The aim is to find the biaxial strain in the (010) plane that brings the volume per atom of GeSn2Pb3 (Imm2) to 37.0 Å³, to within 0.1 Å³. Calculations use r2SCAN in VASP. Runs can only be done at 0, +1.5, +3 and +4.5 %.

Starting at 0 %, the calculation yields 36.3 Å³.

It is known that stretching a crystal usually gives it more volume. As the current value is too low, the search moves to +3 % and obtains 37.8 Å³.

Next, a linear estimate: about +1.4 %. The nearest available setting is +1.5 %, and it gives 37.0 Å³.

The target of 37.0 Å³ is thus met within the tolerance after three runs.